Out of 13 crystals that contain tungsten, we want the one with a shear modulus of 78 GPa, give or take 6 GPa. Each candidate gets its own PBE run in the unnamed plane-wave code.

The table below shows the volume per atom for each candidate. We have these from earlier calculations.

```
candidate         volume per atom (Å³)
ZnWO3 (C2/m)                    11.671
TaWMoN3 (R3)                    10.481
CrW2O9 (Cmmm)                   14.539
TaW6Mo (R-3m)                   16.295
InW3 (Fm-3m)                    17.140
Rb2WCl6 (Fm-3m)                 29.678
AlCo2W (P4/mmm)                 12.331
W2MoSn6 (C222)                  19.912
W2TeO9 (Cmmm)                   15.134
WSiAs (P4/nmm)                  15.683
CsScWMoO8 (P3m1)                21.086
TaW3Si8 (I4/mmm)                13.920
HfPdWSi (Pmmm)                  16.141
```

In crystals that contain tungsten, earlier results link the two the other way round. A larger volume per atom mostly means a lower shear modulus. We let that steer the choice. For AlCo2W, the shear modulus is 139 GPa. That's our starting point. Above target. Next is InW3, whose volume per atom is larger, at 17.140 Å³. We get 48 GPa. The straight line through the last two results hits the target near 15.555 Å³ in volume per atom. Of the crystals left, WSiAs is nearest, with 15.683 Å³. It comes out at 79 GPa. That is close enough to 78 GPa. We are done after three runs.